The aim is to find the biaxial strain in the (001) plane for which ZrO2 (I4_1/amd) has a density of 4.73 g/cm³, with a tolerance of 0.01 g/cm³. Each run is a calculation with PBEsol in VASP. Results can be looked up for the settings -1, 0, +1 and +2 %, but not for any intermediate setting.

We start at -1 %, which gives 4.83 g/cm³. At this point the result is too high. It is known that stretching a crystal usually lowers its density. The search therefore continues with 0 %, and the value becomes 4.80 g/cm³.

The last two runs, joined by a straight line, point to about +2.3 %. The nearest available setting is +2 %. It gives 4.73 g/cm³. That is close enough to the target of 4.73 g/cm³, and the search ends after three runs.